## Ga2InN3 (Cmc2_1): setting the mean nearest-neighbour distance by share of N replaced by As

Our goal here: a mean nearest-neighbour distance of 2.347 Å for Ga2InN3 (Cmc2_1), within 0.030 Å, by choosing the right share of N replaced by As. All runs are done with PET-OMat-S in UPET 0.3.1. Calculations are limited to this set: 0, 16.7, 50, 83.3 and 100 %.

Our starting point is 0 %, with a result of 1.998 Å. The first run used the setting at one end of the range, and its result was too low. That leaves only the settings on one side, so the next run uses 50 %, which gives 2.159 Å. The last step went the right way but not far enough, so we go further, to 83.3 %. That gives 2.362 Å. That is close enough to 2.347 Å, and the search ends after three runs.